Here the task is to find which biaxial strain in the (010) plane gives NbVO5 (Cm) a minimum direct gap of 1.936 eV, within 0.004 eV, and PBEsol calculations in VASP 6.6.1 do the work. Now, runs can be done at -1.2, 0, +1.2 and +2.4 %, but not at any other setting.

Our opening run at 0 % yields 1.917 eV. Too low, but one run alone doesn't show the direction, so we try +1.2 % next and get 1.935 eV. That is close enough, and with two runs made the search is finished.